## Screening crystals that contain selenium by density

We look for a crystal with a density of 5.86 g/cm³ within 0.10 g/cm³ among 11 crystals that contain selenium. Each candidate gets its own PBEsol+D3(BJ) calculation in GPAW.

We start from the known mean atomic mass of all candidates:

| candidate | mean atomic mass (u) |
|---|---|
| Al2SeS (P-6m2) | 41.25 |
| CdHgSeS (Pmm2) | 106.01 |
| CdSnSe2 (P4/mmm) | 97.27 |
| ZnSe (zinc blende) | 72.18 |
| Zn2SeS (R3m) | 60.45 |
| BeCdSeS (P3m1) | 58.11 |
| ZnCd3TeSe3 (P3m1) | 95.89 |
| Al2Se3 (R3) | 58.18 |
| Mg2TeSe (P-4m2) | 63.80 |
| Zn4TeSe2S (P3m1) | 72.39 |
| In2CdSe4 (I-42m) | 93.99 |

Among crystals that contain selenium, a higher mean atomic mass mostly goes with a higher density, according to earlier results. This guides our choice of candidates.

1. The first candidate is Zn2SeS, and its density comes out as 4.99 g/cm³.
2. That is too low, so we take a crystal with a higher mean atomic mass: Zn4TeSe2S, with 72.39 u. It gives 5.44 g/cm³.
3. The value lies below the target, so the next candidate has a higher mean atomic mass: In2CdSe4 at 93.99 u, giving 5.89 g/cm³.

The result satisfies the target 5.86 g/cm³, so the search ends here. It takes three runs.